The question is simple: for which biaxial strain in the (001) plane does the maximum atomic spin moment of FeHSe2 (Pnnm) come to 0.780 μB, within a margin of 0.004 μB? Calculations with PBE in VASP supply the answer. The choice is limited, as the calculations can be carried out only at -2, -1, 0, +1 and +2 %.

A first calculation at 0 % comes out at 0.808 μB.

So far the value is too high, and with a single run there is no telling which direction helps. At +1 %, the second run gives 0.840 μB.

On a straight line through the last two points, the target falls at about -0.9 %. The closest setting we can use is -1 %, and it yields 0.792 μB.

The change was in the right direction, though too small. Pushing on to -2 % gives 0.782 μB.

Close enough to the target of 0.780 μB, that result ends the search.